In this exercise, we search 14 crystals that contain phosphorus for one with a Debye temperature of 314.3 K, to within 10.0 K. Each candidate is calculated separately with PET-MAD-S 1.6 in UPET.

The following table shows the volume per atom for all candidates, known from earlier calculations.

```
candidate    structure  volume per atom (Å³)
Al6As5P             Pm                 22.51
TaNb3As2P2          Cm                 16.72
Ga6SbPS4          C2/m                 18.70
Nb5MoP3C3         P3m1                 13.43
GaInB2Sb2P2       P3m1                 20.43
ScAlP2           P-4m2                 23.34
Ag6AsPSe8           Pm                 24.74
TiP          rock salt                 15.53
Al3PN2            P3m1                 13.17
ZnAl2P2I2           P1                 27.55
In3AsP2         Pmn2_1                 26.58
Al7As6P             R3                 22.57
Ga4P3F3             C2                 16.96
W3P2N              R32                 13.03
```

Among crystals that contain phosphorus, earlier results show the Debye temperature mostly falling as the volume per atom rises: a larger volume per atom usually means a lower Debye temperature. This guides the search.

First we calculate Al7As6P and obtain 398.3 K.

That is too high, so the next candidate should have a larger volume per atom: Ag6AsPSe8, with 24.74 Å³. It gives 167.4 K.

A straight line through the last two results puts the target at a volume per atom of about 23.36 Å³. Of the remaining candidates, ScAlP2 (23.34 Å³) comes nearest, and it gives 315.5 K.

This lies within the tolerance of the target, so we have found our crystal.